At which pressure does the lattice parameter c of InCu3 (P-3m1) come to 8.297 Å, within 0.005 Å? I settle this with WC calculations in SIESTA. My calculations are restricted to the settings 0, 2, 4 and 6 GPa, so I cannot evaluate any value in between.

I start at 0 GPa. The result is 8.371 Å. The last run left the value too high. Given that pressure usually shortens the lattice parameters, the next setting should be 2 GPa. With it I get 8.329 Å. A straight line through the last two runs reaches the target at about 3.5 GPa. The nearest available setting is 4 GPa, which gives 8.300 Å. This is within the tolerance, so I stop here.